The task is to find which of 12 crystals that contain antimony has a longitudinal speed of sound of 3.37 km/s, within 0.07 km/s. The longitudinal speed of sound is calculated with PBE+D3(BJ) in SIESTA, one candidate at a time. We begin from the mean nearest-neighbour distance of the candidates, available from earlier calculations and listed below.

```
candidate,mean nearest-neighbour distance (Å)
Ba2LaSbO6 (C2/m),2.2173
Ba2InSbO6 (P4/mmm),2.2228
Ga4SbAsP2 (P-42m),2.4482
AlSb (zinc blende),2.6753
InBSbP (R3m),2.2035
Al2SbAs (P-4m2),2.5412
Al4Sb3As (P-43m),2.5740
Al4SbAs3 (P-43m),2.5062
Na6BiSb (P-6m2),3.0869
Sr2InSbO6 (P4/mmm),2.1822
Al2SbAs (P3m1),2.5294
AlGa2In2Sb5 (Imm2),2.7054
```

Within crystals that contain antimony, earlier results show a larger mean nearest-neighbour distance mostly paired with a lower longitudinal speed of sound, and this is what guides the choice here. The search starts with Ba2InSbO6. Its longitudinal speed of sound is 5.75 km/s. This is too high, so the next candidate should have a larger mean nearest-neighbour distance: Na6BiSb, with a mean nearest-neighbour distance of 3.0869 Å. It gives 3.41 km/s. With this, the crystal that matches the target of 3.37 km/s has been found.